Calculations with PBE in the unnamed plane-wave code determine the share of Mg replaced by Zn at which the band gap of MgTe (wurtzite) comes to 1.37 eV, within 0.04 eV. Settings other than 0, 25, 62.5, 75 and 100 % are not available.

At 0 %, the first result is 2.37 eV. With the first run at an extreme setting giving too high a value, the search can continue on one side only. It continues with 62.5 %, which gives 1.38 eV. The result is within the tolerance, so the search stops here, after two runs.